**Picking out one of the crystals that contain antimony by its electronic permittivity**

The search covers 16 crystals that contain antimony, looking for an electronic permittivity of 3.7 within 0.2, and each candidate is calculated individually with PBE+D3(BJ) in VASP. The candidates and their band gaps, as obtained in earlier calculations, are as follows:

```
candidate          band gap (eV)
Sb2AsPO8 (Pm)              2.980
BiSbBr2O2 (Imma)           1.643
SbOF (P2_1/c)              2.953
SbSBr (Pnma)               1.623
SbAsO4 (P2_1/m)            3.072
SbAsI6 (R3)                1.875
BiSbBr6 (C2)               2.285
SbBr3 (R-3)                2.293
SbI3 (P-31m)               1.737
SbOF (Pna2_1)              3.440
Sb2IBrO2 (P4mm)            1.235
BiSbS2I2 (Pmn2_1)          1.560
SbPO4 (P2_1/m)             3.966
BiSb3Br4O4 (I4mm)          1.564
BiSbI6 (R3)                2.129
SbAsI3Cl3 (P3)             2.407
```

Among crystals that contain antimony, earlier results indicate that a larger band gap usually goes with a lower electronic permittivity. That trend is used to guide the search.

The search begins with Sb2AsPO8, for which the electronic permittivity is 4.1. That is too high, so the next candidate should have a band gap that is larger: SbAsO4, with 3.072 eV. It gives 4.4. This is a step away from the target for SbAsO4, which the rule of thumb did not predict, so the band gap is not the whole story. The search continues with the remaining candidates. Being too high, this calls for a candidate with a band gap that is larger. SbOF (Pna2_1), at 3.440 eV, gives 3.8. That matches the target of 3.7, and the search ends after three runs.